The aim is to find the biaxial strain in the (100) plane at which the density of Co5Pd2 (C2/m) reaches 9.55 g/cm³, to within 0.03 g/cm³. This is answered with MACE-MPA-0 calculations in MACE. Calculations can be run only at the following settings: -1.5, 0, +1.5 and +3 %.

At 0 %, the starting point, the result is 9.74 g/cm³. It is known that stretching a crystal usually lowers its density. With the present value too high, the search therefore moves to +3 %, which returns 9.39 g/cm³. A straight line through the last two runs reaches the target at about +1.6 %. The nearest available setting is +1.5 %, which gives 9.56 g/cm³. That lies within tolerance of the target of 9.55 g/cm³, and the search stops after three runs.